Finding the pressure that gives Ca2LiOsO6 (Fm-3m) a chosen volume per atom

At what pressure does the volume per atom of Ca2LiOsO6 (Fm-3m) come to 10.0 Å³, within 0.1 Å³? I answered this with PET-OMAD-S calculations in UPET 0.3.1. Because the available runs cover just 0, 3, 6 and 12 GPa, the question can only be answered to the resolution of these settings.

Starting at 0 GPa gives a value of 11.0 Å³. It is known that pressure lowers the volume per atom. As the result up to this point was too high, this pointed towards 3 GPa, which gave 10.7 Å³. A linear estimate based on the last two runs gives about 10.0 GPa. The nearest available setting is 12 GPa, and there the result is 10.1 Å³. The result is within the tolerance of the target, so the search finished after three runs.

The table below lists all of the runs described above, in the order in which they were carried out.

```
pressure (GPa)	volume per atom (Å³)
0	11.0
3	10.7
12	10.1
```